**A target density of states near the Fermi level among crystals that contain oxygen**

Using PBE in Quantum ESPRESSO, the density of states near the Fermi level is calculated candidate by candidate until one of the 11 crystals that contain oxygen comes within 0.020 states/eV per atom of 1.119 states/eV per atom. All structures were first relaxed with r2SCAN, and these relaxed structures were used here.

Below, each candidate is shown with its mean atomic mass, which is available in advance.

| candidate | mean atomic mass (u) |
|---|---|
| AgNO3 (R-3c) | 33.97 |
| YTiO3 (cubic perovskite) | 36.95 |
| IrMoO5 (Amm2) | 52.60 |
| BaSrTiNbO6 (F-43m) | 46.17 |
| SrCu2O3 (Cmmm) | 43.78 |
| Al2SnPbO6 (R32) | 47.59 |
| ZrNbPb2O6 (P4mm) | 69.45 |
| NbRuO4 (Cmmm) | 43.00 |
| Sr2PbO3 (Immm) | 71.74 |
| KScNb2O6 (Amm2) | 36.59 |
| NaMoSO (R3m) | 41.75 |

For crystals that contain oxygen, earlier results suggest that the density of states near the Fermi level is mostly lower where the mean atomic mass is higher. Candidates are chosen with this in mind.

Starting with NaMoSO, the calculation gives 0.416 states/eV per atom. That is too low, so a crystal with a lower mean atomic mass comes next: AgNO3, with 33.97 u. It gives 1.110 states/eV per atom. AgNO3 meets the target with 1.110 states/eV per atom, close enough to 1.119 states/eV per atom, after two runs.